For BaTiO3 (cubic perovskite), the aim is a volume per atom of 12.03 Å³, within 0.05 Å³. The question is what pressure gets there, and r2SCAN calculations in VASP 6.6.1 answer it. The search is confined to 0, 4, 8, 12 and 16 GPa, as these are the only settings at which runs can be made.

At 0 GPa, the starting point, the result is 12.78 Å³. The result so far is too high, and physics points the way: pressure lowers the volume per atom. Moving accordingly to 8 GPa gives 12.27 Å³. Drawing a straight line through the last two results points to roughly 11.8 GPa. The closest setting on offer, 12 GPa, yields 12.05 Å³. With that, the target of 12.03 Å³ is met within the tolerance after three runs.